**Strain along [1-100] under uniaxial stress as a control on the volume per atom of WSe2 (P6_3/mmc)**

This search targets a volume per atom of 19.994 Å³, within 0.020 Å³, for WSe2 (P6_3/mmc). The variable is the strain along [1-100] under uniaxial stress, and PBE+D3(BJ) calculations in VASP supply each value. Runs are available at -1, 0, +1 and +2 % and at no other settings.

The search starts at 0 %, where the result is 19.867 Å³. The value so far is too low. Since stretching a crystal usually gives it more volume, the search moves to +2 %, which gives 20.134 Å³.

The linear estimate from the last two runs points to about +1.0 %. We run the nearest available setting, +1 %, and obtain 20.001 Å³. This meets the target of 19.994 Å³ within the tolerance, so no further runs are needed.